We seek the biaxial strain in the (100) plane that brings the mean nearest-neighbour distance of Zr3Ru2WSi3 (Amm2) to 2.5741 Å. The tolerance is 0.0008 Å. Calculations use PBEsol in VASP 6.6.1. Calculations are available only at 0, +0.5, +1 and +1.5 %.

At 0 %, the result is 2.5654 Å. The value so far is too low. Since stretching a crystal usually moves its atoms apart, the next run uses +0.5 %. It gives 2.5688 Å. A straight line through the last two runs reaches the target at about +1.28 %. The nearest available setting is +1.5 %. It gives 2.5763 Å. A linear estimate from the last two runs gives about +1.21 %. We run at +1 %, the closest setting, and obtain 2.5724 Å. Results for +1 % and +1.5 % enclose the target of 2.5741 Å. These settings are neighbours, and both miss the tolerance. The best result is 2.5724 Å, for +1 %. Interpolating linearly gives an estimate of about +1.22 %.